The question here is which of 12 crystals that contain aluminium has a density of 3.900 g/cm³, within 0.200 g/cm³. The density is calculated one candidate at a time with MS2 in GPAW.

The table below lists the known mean atomic mass for each of the candidates.

| candidate | structure | mean atomic mass (u) |
|---|---|---|
| Al2PN | R3m | 24.7 |
| V2AlRe | Heusler | 78.8 |
| Al2AsP | R3m | 40.0 |
| Zr3Al3NiCu2 | P-62m | 60.0 |
| Al2Ga | I4/mmm | 41.2 |
| HfAl | Cmcm | 102.7 |
| AlIn2AsP2 | P3m1 | 65.6 |
| AlAs | NiAs type | 51.0 |
| Al2AsP | P-4m2 | 40.0 |
| ScAlN2 | P3m1 | 25.0 |
| AlAs | wurtzite | 51.0 |
| AlGaAsP | Pmm2 | 50.7 |

Among crystals that contain aluminium, a higher mean atomic mass has mostly been found together with a higher density in earlier results, so this helped decide which candidate to try next. Starting with ScAlN2, the density comes out as 3.351 g/cm³. The value is too low. The next choice is therefore Al2AsP (R3m), which has a higher mean atomic mass of 40.0 u, and its result is 3.057 g/cm³. The result for Al2AsP (R3m) moved away from the target, against the rule of thumb, so the mean atomic mass is not all that counts. The search goes on from here. Since the result is below the target, a crystal with a higher mean atomic mass is chosen next. This is AlGaAsP, whose mean atomic mass is 50.7 u, and it gives 3.867 g/cm³. The result is within the tolerance, which means this crystal is the answer, found after three runs.